Finding the biaxial strain in the (001) plane that gives Ni3Cu2AuSn2 (Pm) the wanted in-plane stress

To find out at which biaxial strain in the (001) plane the in-plane stress of Ni3Cu2AuSn2 (Pm) equals 1.86 GPa within 0.20 GPa, a series of PET-OMat-S runs was made in UPET. Runs exist for -2.4, -1.2, +1.2 and +2.4 % and for no other settings.

At -2.4 %, the first result is -1.39 GPa. So far the result is too low. We know that more stretching needs more tensile stress, so the search moves to -1.2 %. That run gives -1.22 GPa. The direction was right, the distance not yet. The next run, at +1.2 %, gives 1.82 GPa. It is within the tolerance, so the search is done after three runs.